### Screening crystals of the CsCl type for a target lattice parameter a

You want to know which of 15 crystals of the CsCl type comes to a lattice parameter a of 3.596 Å, give or take 0.030 Å. I work through them one at a time with PBE in VASP 6.6.1.

The table below lists the mean atomic mass of each candidate, which is already known.

```
candidate	mean atomic mass (u)
InNi	86.76
MgAu	110.64
GdZn	111.31
MnSi	41.51
CoB	34.87
TiMo	71.91
TaMo	138.45
SrCd	100.02
AlFe	41.41
HfPb	192.84
InAg	111.34
YAg	98.39
TiPt	121.47
MgNb	58.61
TiZn	56.62
```

Among crystals of the CsCl type, a higher mean atomic mass mostly goes with a larger lattice parameter a, according to earlier results. That guides which candidate I try. The first candidate is MgNb, with a lattice parameter a of 3.353 Å. That is too low, so I take a crystal with a higher mean atomic mass next: InNi, whose mean atomic mass is 86.76 u. It gives 3.154 Å. Against the rule of thumb, InNi takes me further from the target. Clearly more than the mean atomic mass matters. Since the result lies below the target, I pick TaMo, whose mean atomic mass is higher at 138.45 u. It gives 3.229 Å. The result falls short, so a crystal with a higher mean atomic mass comes next. For HfPb (192.84 u) I get 3.619 Å. This meets the target 3.596 Å within the tolerance, and the search ends with this crystal.